The question is which pressure brings the volume per atom of AlCoCu (Imma) to 11.64 Å³, with a tolerance of 0.04 Å³. It is answered with PBEsol calculations in Quantum ESPRESSO. Only the following settings can be computed: 0, 4, 8 and 12 GPa.

A first run at 0 GPa yields 12.19 Å³.

The last result is too high. Given that pressure lowers the volume per atom, the search moves to 4 GPa. This setting yields 11.91 Å³.

Fitting a straight line to the last two results puts the target near 7.9 GPa. The run is made at 8 GPa, the nearest available setting, giving 11.66 Å³.

This is within the tolerance, and the search ends here.